# A crystal with a set density of states near the Fermi level among crystals that contain cobalt

Among 12 crystals that contain cobalt, one with a density of states near the Fermi level of 0.47 states/eV per atom, within 0.04 states/eV per atom, is sought. Each candidate gets a separate LDA calculation in CP2K. The geometries used here were relaxed with PBE in an earlier step. Known mean atomic masses of the candidates:

```json
[
  {"candidate": "CoNiCuMo (I-4m2)", "mean atomic mass (u)": 69},
  {"candidate": "CoMo2 (fluorite)", "mean atomic mass (u)": 84},
  {"candidate": "TiVCo2 (Pmm2)", "mean atomic mass (u)": 54},
  {"candidate": "VCoNiSi6 (I4mm)", "mean atomic mass (u)": 37},
  {"candidate": "CoBiTe (P2/m)", "mean atomic mass (u)": 132},
  {"candidate": "CoNi2Si6 (Immm)", "mean atomic mass (u)": 38},
  {"candidate": "TiMnCo2 (Heusler)", "mean atomic mass (u)": 55},
  {"candidate": "CoNiSi4 (R-3m)", "mean atomic mass (u)": 38},
  {"candidate": "YCoCuP2 (I-4m2)", "mean atomic mass (u)": 55},
  {"candidate": "CoNi2Si6 (I4/mmm)", "mean atomic mass (u)": 38},
  {"candidate": "Al2CoNi (P4/mmm)", "mean atomic mass (u)": 43},
  {"candidate": "CoNi2Si6 (P-3m1)", "mean atomic mass (u)": 38}
]
```

Among crystals that contain cobalt, earlier results link a higher mean atomic mass to a higher density of states near the Fermi level in most cases. The search uses this.

1. The search starts with CoNi2Si6 (I4/mmm), which gives 0.17 states/eV per atom.
2. The value falls short of the target, which points to a higher mean atomic mass. TiMnCo2, with 55 u, gives 0.48 states/eV per atom.

This is the crystal the search was looking for.